For ZnHgBr4 (single layer), we want to find the biaxial strain in its plane at which the mean nearest-neighbour distance comes to 2.653 Å, within 0.001 Å. We answer this with calculations using PBEsol in GPAW 26.7.0. To answer this, we work with a short list of settings: 0, +1.2, +2.4 and +3.6 %. No other settings can be used for the runs.

The first run, at 0 %, gives 2.646 Å.

At this point the result is too low. Here a basic fact helps us: stretching a crystal usually moves its atoms apart. Following it, we choose +1.2 % for the next run and obtain 2.653 Å. That result lies within the tolerance, and we can stop here. The search took two runs.